**Screening point defects in crystals that contain nitrogen for a target change in volume per atom**

Which of 15 point defects in crystals that contain nitrogen has a change in volume per atom of 9.74 %, within 0.40 %? The change in volume per atom is calculated with PET-OMAD-S in UPET 0.3.1, one candidate at a time. Earlier calculations give the distance to the site's neighbours of each candidate:

```
candidate	crystal structure	defect	mean distance to neighbours (Å)
Hf3Ti2MoN6	Pm	8.33% Cl	2.4754
ZrN	rock salt	3.7% Li	2.2830
TiMo3N4	P-3m1	25% S	2.4158
ScN	rock salt	Ga-doped, cell of 32 atoms	2.2167
W4MoN5	Amm2	20% S	2.5260
Ge2SiN4	Pm	16.7% Sb	1.9870
GaInN2	R3m	Sn-doped, cell of 28 atoms	2.0624
Zr3NbC2N2	R-3m	Ta-doped, cell of 32 atoms	2.2371
GaAl3N4	Pm	Zn-doped, cell of 32 atoms	2.0014
Hf5C2N3	R-3m	P-doped, cell of 30 atoms	2.4553
TiMo3N2	Imm2	16.7% In	2.3225
NbMo3C2N2	P3m1	P-doped, cell of 32 atoms	2.3312
Ba3N	P6_3/mcm	Hf-doped, cell of 24 atoms	1.9577
Ta3WN4	P-6m2	6.25% O	2.2514
YNbN2	P6_3/mmc	V-doped, cell of 32 atoms	2.1909
```

Among point defects in crystals that contain nitrogen, earlier results show that a larger distance to the site's neighbours mostly goes with a larger change in volume per atom, and the choice follows this.

For Ge2SiN4 with 16.7% Sb, the first candidate, the change in volume per atom is 2.20 %. That is too low, so a crystal with a larger distance to the site's neighbours is next: P-doped NbMo3C2N2, whose distance to the site's neighbours is 2.3312 Å. It gives 2.83 %. Since the result falls short of the target, W4MoN5 with 20% S follows, with a larger distance to the site's neighbours of 2.5260 Å, and yields 9.72 %. The search ends here, after three runs: this crystal meets the target, 9.74 %.